A density of states near the Fermi level of 0.56 states/eV per atom, within 0.02 states/eV per atom, is sought among 8 crystals of space group P3m1 that contain antimony. Candidates are calculated one after another with PBE in SIESTA 5.4.2. Earlier calculations give the mean nearest-neighbour distance of each candidate. The table below lists them.

\begin{tabular}{lr}
\hline
candidate & mean nearest-neighbour distance (Å) \\
\hline
ZnInNiSb & 2.602 \\
InCuAu2Sb & 2.767 \\
NaPdPtSb & 2.741 \\
InAuSb2 & 2.771 \\
Ga2SbP & 2.488 \\
MgGeSbN & 2.166 \\
PdPtBiSb & 2.802 \\
Ga2SbN & 2.191 \\
\hline
\end{tabular}

Earlier results for crystals of space group P3m1 that contain antimony suggest a rule. A larger mean nearest-neighbour distance mostly comes with a higher density of states near the Fermi level. Candidates were chosen with this in mind. The search starts with InAuSb2. The result is 0.60 states/eV per atom. The result is above the target. So the next candidate has a smaller mean nearest-neighbour distance: NaPdPtSb, at 2.741 Å. It gives 0.56 states/eV per atom. This crystal is the one sought. The search needed two runs in total.